Among 10 films with (11-20) faces that contain tellurium, we look for one with a band gap of 1.300 eV, to within 0.090 eV. Each candidate is calculated in turn, with PBEsol in VASP 6.6.1. Here is the mean nearest-neighbour distance for each candidate, taken from earlier calculations.

| candidate | crystal structure | film | mean nearest-neighbour distance (Å) |
|---|---|---|---|
| SnPbTe2(11-20) | R-3m | 9.0 Å | 2.98 |
| MnCdTe2(11-20) | P3m1 | 9.0 Å | 2.69 |
| CdHg2Te3(11-20) | P3m1 | 6.9 Å | 2.77 |
| Mg3TeSeS(11-20) | P3m1 | 4.2 Å | 2.47 |
| Sn3Te2Se(11-20) | P-3m1 | 6.5 Å | 2.97 |
| Li2Ga2TeS3(11-20) | – | 8 Å, Te at the surface | 2.29 |
| Zn5TeSe2S2(11-20) | R3m | 7.9 Å | 2.35 |
| Zn3Te2S(11-20) | P3m1 | 4.1 Å | 2.40 |
| Zn2TeSe(11-20) | P3m1 | 4.1 Å | 2.42 |
| Zn2HgTe3(11-20) | P3m1 | 6.6 Å | 2.62 |

For films with (11-20) faces that contain tellurium, earlier results suggest a simple rule: a larger mean nearest-neighbour distance mostly means a smaller band gap. We follow it here.

First up is Zn2TeSe(11-20), with a band gap of 2.731 eV.

Since the result is above the target, we pick CdHg2Te3(11-20), with a larger mean nearest-neighbour distance of 2.77 Å. Result: 0.954 eV.

Going by a straight line through the last two points, a mean nearest-neighbour distance of about 2.70 Å should hit the target. The nearest candidate left is MnCdTe2(11-20) (2.69 Å), giving 0.431 eV.

For MnCdTe2(11-20), the value went the wrong way despite the rule of thumb. Clearly the mean nearest-neighbour distance does not decide everything, and the search continues. Since the result is below the target, we pick Mg3TeSeS(11-20), with a smaller mean nearest-neighbour distance of 2.47 Å. Result: 2.980 eV.

A straight line through the last two results puts the target at a mean nearest-neighbour distance of about 2.61 Å. Of those left, Zn2HgTe3(11-20) comes nearest (2.62 Å), and it gives 1.356 eV.

Close enough to 1.300 eV. This crystal is the one we were after.